Question: which strain along [100] under uniaxial stress gives BaSrHf2O6 (Cmmm) a density of 7.730 g/cm³, to within 0.005 g/cm³? Runs with MACE at the MACE-MPA-0 level settle it. No setting other than -1.5, -0.75, 0, +0.75 and +1.5 % can be run.

The first run, at 0 %, gives 7.768 g/cm³. With the value too high and given that stretching a crystal usually lowers its density, the search continues at +0.75 %: 7.733 g/cm³. That matches 7.730 g/cm³ within tolerance, so the search stops here, after two runs.